Here the question is which of 10 films that contain phosphorus has a work function of 4.967 eV, within 0.040 eV. To answer it, I calculate the work function with PBEsol in GPAW, one crystal at a time.

From earlier calculations I already know the mean nearest-neighbour distance of each candidate:

```
candidate       crystal structure                     film  mean nearest-neighbour distance (Å)
As3P(10-11)                  R-3m                   10.8 Å                                2.402
ZnSiP2(11-20)                 R3m                    5.7 Å                                2.233
TaP(11-20)                WC type                    8.2 Å                                2.478
RuP2(110)                    Pnnm                    7.7 Å                                2.316
Ba2P(10-11)                  R-3m                    7.8 Å                                3.039
SrCo2P2(101)               I4/mmm                   10.6 Å                                2.338
Al5Sb2P3(110)                   –  10 Å, Sb at the surface                                2.389
Co3BP2(100)                     –    8 Å, B at the surface                                2.105
MoP2(100)                    C2/m                    7.4 Å                                2.401
Ta2NbP3(10-10)              P-62m                   14.8 Å                                2.494
```

For films that contain phosphorus, earlier results suggest that the work function is mostly smaller where the mean nearest-neighbour distance is larger. I let this guide the search. I start with ZnSiP2(11-20), whose work function comes out as 5.425 eV. The result lies above the target. Next I take SrCo2P2(101), with a larger mean nearest-neighbour distance of 2.338 Å, and obtain 4.466 eV. If I draw a straight line through the last two results, the target falls at a mean nearest-neighbour distance of about 2.283 Å. The closest remaining candidate is RuP2(110), at 2.316 Å, and it yields 4.868 eV. My three runs did not turn up the crystal I was after. Judging by the results and by the rule that steered the search, its mean nearest-neighbour distance ought to lie between 2.233 Å and 2.316 Å. I have no untried candidate there, so I stop. The best I found was RuP2(110), at 4.868 eV.